Search over biaxial strain in the (0001) plane for a wanted minimum direct gap of BN (P6_3/mmc)

Which biaxial strain in the (0001) plane gives BN (P6_3/mmc) a minimum direct gap of 4.34 eV within 0.02 eV? Runs with LDA in SIESTA 5.4.2 answer this. Runs are possible only at -2.4, -1.2, 0, +1.2 and +2.4 %.

The first run, at 0 %, gives 4.27 eV. The value is too low, and the direction is not yet known. A second run at +2.4 % gives 4.09 eV.

By a straight line through the last two runs, the target lies at about -0.9 %. Run at -1.2 %, the nearest available: 4.35 eV. That matches 4.34 eV within tolerance, and the search stops here, after three runs.